**Target volume per atom for SiO2 (Fd-3m): search over strain along [001] under uniaxial stress**

At which strain along [001] under uniaxial stress does the volume per atom of SiO2 (Fd-3m) reach 17.363 Å³, within 0.005 Å³? We answer this with PET-OMat-S calculations in UPET. We can run the calculation at 0, +1.2, +2.4 and +3.6 %, but not at any other setting.

The first run, at 0 %, gives 17.289 Å³. So far the result is too low. It is known that stretching a crystal usually gives it more volume. This points to +2.4 % as the next setting, which yields 17.364 Å³. With this, the target is met and the search is complete. Between the calculated points, 17.363 Å³ itself would fall at roughly +2.37 %.